Calculations with rVV10 in Quantum ESPRESSO 7.5 were used to find the pressure at which Ge2SeS (Pmn2_1) attains a band gap of 1.008 eV, within 0.020 eV. Calculations can be performed only at the following settings: 0, 1.5, 3 and 4.5 GPa.

The first run, at 3 GPa, gave 0.710 eV.

As the value was too low and the direction of change was not yet known, a second run was made at 0 GPa. It gave 0.997 eV.

With this, the target was reached to within the tolerance after two runs in total.